We seek the strain along [0001] under uniaxial stress at which Ga5As2P3 (R3m) has a band gap of 1.117 eV. A deviation of 0.004 eV is accepted. The band gap is calculated with PBE+D3(BJ), using SIESTA 5.4.2. The geometries were not relaxed with the same method. They had been relaxed with PBEsol in advance. Runs are possible at -1, -0.5, 0, +0.5 and +1 %, and at no other setting.

The first run, at 0 %, gives 1.175 eV. The value is above the target. The direction to move is not yet known, so we try −0.5 %. The result is 1.146 eV. A linear estimate from the last two results points to about −1.00 %. We take the closest setting, −1 %, and obtain 1.117 eV. This is within the tolerance. No further run is needed.